# The thickness of a hydrogen-capped film with (110) faces at which C (diamond) reaches a given band gap

Question: at which thickness of a hydrogen-capped film with (110) faces does the band gap of C (diamond) reach 1.990 eV, within 0.010 eV? Calculations with PBEsol in the unnamed plane-wave code answer it. Only the following settings are available: 3.8, 8.8, 13.8 and 18.9 Å.

A first calculation at 13.8 Å yields 2.030 eV.

Too high. A single run cannot tell which way to go. The next run is at 18.9 Å: 1.995 eV.

The result is close enough to the target 1.990 eV. No further run is needed.